### Looking through crystals of space group P6/mmm that contain silver for a target maximum atomic spin moment

The question was which of 8 crystals of space group P6/mmm that contain silver comes to a maximum atomic spin moment of 1.448 μB, within 0.200 μB. I calculated the maximum atomic spin moment one candidate at a time with PBEsol in VASP 6.6.1. The following table gives the volume per atom of all the candidates, as found in earlier calculations.

\begin{tabular}{lr}
\hline
candidate & volume per atom (Å³) \\
\hline
TmCo3Ag2 & 15.6 \\
EuCo3Ag2 & 16.1 \\
GdAg3Si2 & 18.3 \\
LuCo3Ag2 & 15.2 \\
EuAg5 & 20.3 \\
EuAg2Au3 & 20.3 \\
AgRu3Si2 & 15.3 \\
LaMn2Ag3 & 19.2 \\
\hline
\end{tabular}

The choice was guided by earlier results for crystals of space group P6/mmm that contain silver, where those with a larger volume per atom mostly also have a larger maximum atomic spin moment. To begin with I took LaMn2Ag3, which gave 3.560 μB. Being too high, the result pointed to a crystal with a smaller volume per atom. That was GdAg3Si2, at 18.3 Å³, with a result of 6.868 μB. Against expectation, the value for GdAg3Si2 drifted away from the target, a sign that the volume per atom is not all that matters. I went on searching. Since the result was above the target, I moved to LuCo3Ag2, with a smaller volume per atom of 15.2 Å³, and got 1.502 μB. That matches 1.448 μB, so this crystal is the one the search was after.